Finding a crystal with a set electron affinity among films with (11-20) faces

Among 12 films with (11-20) faces, we looked for an electron affinity of 3.432 eV to within 0.060 eV, calculating one candidate at a time with PBE+D3(BJ) in SIESTA. We did not relax the structures again. They had been relaxed earlier with PBEsol.

Earlier calculations had given the band gap for every candidate, as shown in the following table.

| candidate | crystal structure | film | band gap (eV) |
|---|---|---|---|
| GaInN2(11-20) | P3m1 | 5.0 Å | 0.676 |
| Al2GaSb3(11-20) | – | 9 Å, Sb at the surface | 0.698 |
| LiAlO2(11-20) | R-3m | 11.2 Å | 3.682 |
| Be2CdHgS4(11-20) | P3m1 | 7.5 Å | 2.057 |
| Al4Ga2Bi3Sb3(11-20) | – | 9 Å, Bi at the surface | 0.537 |
| Ga2AsP(11-20) | P3m1 | 7.8 Å | 1.621 |
| GaInSb2(11-20) | P3m1 | 8.9 Å | 1.029 |
| Al4Ga2Sb3As3(11-20) | – | 9 Å, As at the surface | 0.852 |
| GaN(11-20) | R-3m | 6.3 Å | 0.659 |
| Cd2AsBr(11-20) | P3m1 | 4.4 Å | 2.086 |
| HgCdTe2(11-20) | P3m1 | 9.2 Å | 1.523 |
| Cs2SnF6(11-20) | P-3m1 | 12.6 Å | 5.087 |

For films with (11-20) faces, earlier results indicated that the electron affinity is mostly smaller where the band gap is larger. The choice was guided by this.

We started with LiAlO2(11-20), which gave 2.147 eV. The result fell short of the target, so we went to Al2GaSb3(11-20), whose band gap of 0.698 eV is smaller. It gave 3.899 eV. A linear estimate gave about 1.493 eV for the band gap. The closest candidate left was HgCdTe2(11-20), with 1.523 eV, and it came out at 3.613 eV. Joining the last two results by a straight line gave a band gap of about 2.045 eV. We took Be2CdHgS4(11-20), the nearest remaining candidate at 2.057 eV, and got 3.597 eV. Too high. The next candidate, Cd2AsBr(11-20), had a larger band gap of 2.086 eV and came out at 3.394 eV. It was within the tolerance, so this crystal was the one sought and the search stopped.